# Search among crystals of space group Fm-3m that contain oxygen for a given lattice parameter a

Which of 11 crystals of space group Fm-3m that contain oxygen has a lattice parameter a of 8.42 Å, within 0.02 Å? We calculate the lattice parameter a for one candidate at a time with PBE in GPAW.

Known mean atomic mass of each candidate:

| candidate | mean atomic mass (u) |
|---|---|
| Ba2ZrTaO6 | 64 |
| Ba2MgWO6 | 58 |
| Sr2HfPbO6 | 66 |
| Ba2FeMoO6 | 52 |
| CaNb2O6 | 36 |
| CaV2O6 | 26 |
| CaTa2O6 | 55 |
| Ba2TiNbO6 | 51 |
| Ba2ZnWO6 | 62 |
| Ba2ScNbO6 | 51 |
| Ba2ZnSO6 | 47 |

The search relies on a rule for crystals of space group Fm-3m that contain oxygen. From earlier results, those with a higher mean atomic mass mostly show a larger lattice parameter a. We start with Ba2ZrTaO6. It gives 8.35 Å. This is too low. So a crystal with a higher mean atomic mass is next: Sr2HfPbO6, with 66 u. It gives 8.42 Å. This crystal meets the target of 8.42 Å. The search ends here.